Looking for a band gap of 0.65 eV within 0.07 eV among 11 crystals that contain cadmium, calculating one candidate at a time with r2SCAN in VASP.

For a start, here is the mean nearest-neighbour distance of each candidate from earlier calculations.

\begin{tabular}{lrr}
\hline
candidate & structure & mean nearest-neighbour distance (Å) \\
\hline
CdHgSeS & P222\_1 & 2.588 \\
Cd2Sn2AsP3 & C2 & 2.548 \\
MgZn2CdS4 & I-42m & 2.385 \\
MgCd3O4 & P-4m2 & 2.123 \\
Cd4HgSe5 & I-4m2 & 2.660 \\
CdSnPb2S4 & P4/mmm & 2.908 \\
MgZnCd2O4 & Pmmm & 2.259 \\
Cd4Si3GeN8 & P1 & 1.881 \\
CdAu2SnS4 & I-42m & 2.474 \\
Li2CdSn & P-6m2 & 2.632 \\
Cd8TeSe7 & C2/m & 2.825 \\
\hline
\end{tabular}

Among crystals that contain cadmium, a larger mean nearest-neighbour distance mostly goes with a smaller band gap in earlier results. We use that to guide the choice.

Run 1 is CdAu2SnS4, and the band gap comes out as 0.00 eV. Too low, so we chose MgZnCd2O4, with a smaller mean nearest-neighbour distance of 2.259 Å. It gives 0.53 eV. Drawing a straight line through the two latest points suggests a mean nearest-neighbour distance near 2.210 Å. So next is MgCd3O4 (2.123 Å): 0.60 eV. This one fits 0.65 eV within the tolerance, so the search ends here after three runs.